Searching among crystals of space group Cm for a prescribed effective electron mass

This search targets an effective electron mass of 1.531 mₑ, within 0.060 mₑ, among 14 crystals of space group Cm. Each candidate is calculated separately with PBEsol in the unnamed code. The candidates and their band gap, as obtained in earlier calculations, are:

| candidate | band gap (eV) |
|---|---|
| ZnAlCuSe3 | 0.56 |
| AlGa4As4P | 0.94 |
| CaMg2ZnCd2O6 | 1.25 |
| CdCu2SiSeS3 | 0.88 |
| GaCd2AgSe3S | 0.46 |
| MnCdTeSe | 0.39 |
| Ag10P2S8ICl3 | 1.21 |
| NbVMn2O7 | 0.44 |
| Y3Al2GaIn2N8 | 1.26 |
| Cu2HgSiSeS3 | 0.38 |
| W3GeSn2O15 | 2.11 |
| Sc2In4O9 | 1.79 |
| AlGa4InN6 | 1.40 |
| AlGaIn3N5 | 0.40 |

Earlier results for crystals of space group Cm show that a larger band gap mostly goes with a larger effective electron mass, which guides the choice of candidates.

First, AlGaIn3N5 is calculated, yielding 0.072 mₑ. Since the value lies below the target, we choose Sc2In4O9, a crystal with a larger band gap (1.79 eV). It returns 0.260 mₑ. To raise the result, the search moves to a larger band gap with W3GeSn2O15 (2.11 eV), which gives 1.550 mₑ. This crystal meets the target of 1.531 mₑ within the tolerance, so the search stops here.